**A prescribed mean nearest-neighbour distance for BaSrPb2S6 (I-42m) and the pressure required to reach it**

The aim is to find the pressure that brings the mean nearest-neighbour distance of BaSrPb2S6 (I-42m) to 2.568 Å, within 0.002 Å. This is done by a sequence of calculations with PET-OMAD-S in UPET 0.3.1. The settings open to calculation are restricted to 0, 1, 2 and 3 GPa.

A value of 2.595 Å results from the first run, at 0 GPa. The value obtained so far is too high. Since pressure usually brings the atoms closer together, the next run is made at 2 GPa, which gives 2.569 Å. The deviation from the target of 2.568 Å is within the tolerance, so the search stops here, after two runs in all.